Screening crystals that contain lead for a given effective electron mass

We search 14 crystals that contain lead for an effective electron mass of 0.202 mₑ, within 0.050 mₑ, calculating one candidate after another with PBEsol as implemented in Quantum ESPRESSO.

The table below summarizes what earlier calculations give for the minimum direct gap of each candidate.

```
candidate     structure  minimum direct gap (eV)
TlPbBrCl2          Pmma                      2.0
CdPb3Se4           R-3m                      0.3
CdSnPbCl6          P312                      1.7
Si4PbC5             I-4                      2.3
Sc2ZrPbO6         I-42m                      2.7
CdPbSe2           P-4m2                      1.0
K2GePbO4             C2                      3.0
Ta2Sn2Pb4O13       Imm2                      1.8
ZrPb2O4          I4/mmm                      1.9
HgPbS2            P-4m2                      0.9
SrZrHfPbO6        F-43m                      3.1
Ta2PbBi2O9       I4/mmm                      2.7
TaPb2BiO6          Amm2                      1.8
PbPN3              Amm2                      0.4
```

The choice is guided by earlier results for crystals that contain lead: those whose minimum direct gap is larger mostly have an effective electron mass that is larger.

The first candidate is K2GePbO4, with an effective electron mass of 1.347 mₑ.

That is too high, so we turn to a crystal with a smaller minimum direct gap: PbPN3, whose minimum direct gap is 0.4 eV. It gives 0.268 mₑ.

With the result above the target, we try CdPb3Se4, whose minimum direct gap of 0.3 eV is smaller. Its result is 0.121 mₑ.

The search ended without a match. Going by the results so far and the rule that guided the search, the wanted crystal should have a minimum direct gap between 0.3 eV and 0.4 eV, but none of the untried candidates falls in that range. The closest result was that of PbPN3, at 0.268 mₑ.